Y2C (R-3m): finding the strain along [0001] under uniaxial stress for a given basal-plane product of resistivity and mean free path

The task is to find the strain along [0001] under uniaxial stress at which Y2C (R-3m) has a basal-plane product of resistivity and mean free path of 16.3 ×10⁻¹⁶ Ω m², within 0.2 ×10⁻¹⁶ Ω m². The runs use r2SCAN in the unnamed code. Only the following settings are available: -3, -1.5, 0, +1.5 and +3 %.

Start at 0 %. Result: 16.7 ×10⁻¹⁶ Ω m². A second run is needed to find the direction, since the value is too high. At −1.5 % it gives 17.7 ×10⁻¹⁶ Ω m². The step went the wrong way. At +1.5 %, on the opposite side, the value is 16.2 ×10⁻¹⁶ Ω m². The tolerance is met. The search stops here.